The aim here is to find the pressure at which H9C14I (Pnma) has a minimum direct gap of 2.183 eV, within 0.010 eV. The calculations use rVV10 in the unnamed code. The available runs cover 0, 1.5, 3 and 6 GPa, and nothing in between or beyond.

We start at 1.5 GPa, which gives 2.366 eV. That is too high, and one run doesn't show which way to go, so a second run follows at 6 GPa. It gives 2.180 eV. That counts as a match for the target, and the search ends here after two runs.